The aim is to find, among 10 crystals of space group R3c, one with a minimum direct gap of 2.98 eV within 0.20 eV. Candidates are calculated one at a time with HSE06@PBE in GPAW. The structures used were those relaxed previously with PBE, a separate method.

The mean atomic mass is already known for each candidate and is listed below.

| candidate | mean atomic mass (u) |
|---|---|
| K3SbTe4 | 93.68 |
| LiNbSe3 | 67.35 |
| LiTaO3 | 47.18 |
| LiNbO3 | 29.57 |
| HfZnO3 | 58.37 |
| ZnSnO3 | 46.42 |
| LiNbS3 | 39.21 |
| ZnSiS3 | 37.93 |
| AlInO3 | 37.96 |
| MgSiO3 | 20.08 |

Previous calculations on crystals of space group R3c show a tendency for the minimum direct gap to be smaller when the mean atomic mass is higher, and this informs the selection.

1. Starting with LiTaO3, the result is 5.60 eV.
2. The result exceeds the target, so the search turns to a higher mean atomic mass. With HfZnO3, whose mean atomic mass is 58.37 u, the value is 5.14 eV.
3. The value lies above the target. The next candidate has a higher mean atomic mass: LiNbSe3, at 67.35 u, which gives 1.17 eV.

Status: no match. Wanted mean atomic mass: between 58.37 u and 67.35 u, as inferred from the results so far and the search rule. Untried candidates in that range: none. Closest result: LiNbSe3, 1.17 eV.